## A search over strain along [010] under uniaxial stress for a target Fermi velocity of FeNiB2 (Amm2)

We determine the strain along [010] under uniaxial stress for which the Fermi velocity of FeNiB2 (Amm2) equals 3.38 ×10⁵ m/s within 0.02 ×10⁵ m/s, and we do so by running PBE calculations in CP2K 2026.2. We first relax all structures with LDA and then carry out the calculations on them. The calculations are possible at -2.4, -1.2, 0, +1.2 and +2.4 % and at no other setting.

We begin with a run at -1.2 %, which gives 3.28 ×10⁵ m/s. We are below the target but cannot yet tell which way to go, so we run at -2.4 % as well. This gives 3.16 ×10⁵ m/s. The last two runs suggest, by a straight line, that the target lies at about -0.2 %. We therefore run at 0 %, the closest available choice, and get 3.39 ×10⁵ m/s. Since the value is within the tolerance, the search ends.